Calculations with GLLB-SC, run in GPAW, are used to locate the pressure at which the minimum direct gap of MgZnF4 (I4_1/amd) comes to 8.106 eV, with a tolerance of 0.010 eV. Before these calculations, all structures were relaxed with PBE. Calculations are available at 0, 2.5, 5 and 7.5 GPa and at no other settings.

The first run, at 0 GPa, gives 8.009 eV.

Too low a value from the first run, made at the end of the available range, leaves only one direction open. The next run therefore uses 2.5 GPa and gives 8.099 eV.

The target of 8.106 eV is thereby met within the tolerance, after two runs in all.